We have 13 films that contain gallium to choose from. We want one with an ionisation energy of 5.174 eV, give or take 0.020 eV. Each candidate is calculated in turn with PBE in GPAW 26.7.0. The table below lists the mean nearest-neighbour distance for every candidate, taken from earlier calculations.

| candidate | crystal structure | film | mean nearest-neighbour distance (Å) |
|---|---|---|---|
| CsRbGa2S4(100) | C2 | 14.1 Å | 2.58 |
| GaCuTeSe(010) | Cc | 4.2 Å | 2.43 |
| Ga3Sb2As(100) | Imm2 | 6.4 Å | 2.56 |
| AlGaInAs3(100) | Imm2 | 4.2 Å | 2.47 |
| GaAlAs2(11-20) | R3m | 10.2 Å | 2.47 |
| AlGa2SbAs2(100) | Imm2 | 8.4 Å | 2.51 |
| GaInAs2(010) | Cm | 8.4 Å | 2.53 |
| Al2Ga2InSb5(100) | Imm2 | 4.5 Å | 2.66 |
| AlGa2Sb2As(11-20) | P3m1 | 8.6 Å | 2.58 |
| Ga3SbAs2(100) | I-4m2 | 4.2 Å | 2.48 |
| GaInTeSe(100) | C2 | 8.4 Å | 2.64 |
| CaAl2GaAs(11-20) | P3m1 | 4.2 Å | 2.64 |
| Al2Ga2InAs5(010) | Cm | 6.2 Å | 2.49 |

Earlier results for films that contain gallium link the two properties the opposite way: a larger mean nearest-neighbour distance mostly comes with a lower ionisation energy. This holds for films that contain gallium, and we use it to guide the choice.

We begin with Ga3SbAs2(100) and get 4.902 eV.

The result is too low. We move to a smaller mean nearest-neighbour distance and take GaCuTeSe(010) (2.43 Å). It gives 5.251 eV.

We are above the target. So we look for a larger mean nearest-neighbour distance. AlGaInAs3(100), at 2.47 Å, gives 5.184 eV.

The search is over after three runs: this crystal is the one we were looking for.